It is to be determined at which pressure a lattice parameter b of 5.83 Å ± 0.05 Å is obtained for SiGe4C3 (Pmm2). rev-vdW-DF2 calculations are run in VASP 6.6.1 for this. Runs can be performed at the following settings only: 0, 2, 4 and 8 GPa.

A starting run at 0 GPa yields 6.91 Å. It is known that pressure usually shortens the lattice parameters. With the current value too high, the search was therefore moved to 2 GPa, which gave 6.52 Å. The last two runs are joined by a straight line, which meets the target at about 5.5 GPa. The nearest setting, 4 GPa, gives 6.20 Å. The linear estimate from the last two runs is about 6.3 GPa. At 8 GPa, the closest setting available, 5.82 Å is obtained. The result lies close enough to the target, and no further runs are needed. In total, four runs were made.